### Which of the crystals that contain antimony has the wanted density?

The task is to find, among 11 crystals that contain antimony, a crystal whose density is 9.6 g/cm³. A deviation of 0.3 g/cm³ is allowed. The calculations use PBE in VASP 6.6.1, one crystal after another.

Each candidate comes with a known mean atomic mass, shown in the table.

```
candidate	structure	mean atomic mass (u)
InNi2Sb	Pmn2_1	88.49
LuSbN2F2	P-4m2	60.46
PdPtPbSb	P3m1	157.62
ZnPbSbP	Pmm2	106.33
Al6GaSbAs6	Imm2	57.35
InAu2Sb	P4/mmm	157.63
InSbTe2O2	Cmmm	87.30
Al2GaInSb4	P-4m2	90.69
B5SbAs2P2	I-4m2	38.76
YbMnReSb2	P3m1	131.54
In4BSb4As	R3m	103.21
```

Earlier results for crystals that contain antimony show that those with a higher mean atomic mass mostly have a higher density. We use this to choose the next candidate.

The search begins with ZnPbSbP, which gives 6.0 g/cm³. The value falls short of the target. Next is InAu2Sb, with a higher mean atomic mass, namely 157.63 u. The calculation gives 11.9 g/cm³. Fit a straight line to the last two results. The target then lies at a mean atomic mass of roughly 137.63 u. So we take YbMnReSb2, whose mean atomic mass is 131.54 u. It gives 9.5 g/cm³. This crystal meets the target of 9.6 g/cm³. We stop after three runs.